Which of these 13 crystals of three elements reaches a bulk modulus of 196.53 GPa, within 9.00 GPa? We find out by running PBE in VASP on one candidate after another. We start from known values. Earlier calculations give the following mean nearest-neighbour distances:

```
candidate     structure  mean nearest-neighbour distance (Å)
Zn3CdSe4           P3m1                                 2.51
In3SbAs2           P3m1                                 2.71
Ti2AlGa            Cmmm                                 2.81
AlGa2As3           Imm2                                 2.48
ZnSiSe3             R3c                                 2.45
Sc3InN4            R-3m                                 2.27
SiGe5N8             I-4                                 1.82
Al2GaP3            P3m1                                 2.38
CaMgGe     half-Heusler                                 2.94
HfTa2C3           P-3m1                                 2.26
BaPb3Se4          Pm-3m                                 3.17
Ta4SiC3           Pm-3m                                 2.33
Y2AlN3            P-3m1                                 2.30
```

Earlier results for crystals of three elements show that those with a larger mean nearest-neighbour distance mostly have a lower bulk modulus. We use this to guide the choice.

First up is Ti2AlGa, with a bulk modulus of 116.09 GPa. The value is too low. Going to a smaller mean nearest-neighbour distance, the next candidate is AlGa2As3 at 2.48 Å, giving 63.36 GPa. The rule of thumb fails for AlGa2As3, whose result moves away from the target. The mean nearest-neighbour distance is not everything, so the search goes on. Since the result is below the target, we pick SiGe5N8, with a smaller mean nearest-neighbour distance of 1.82 Å. Result: 193.20 GPa. So this is the crystal we wanted, and the search ends here.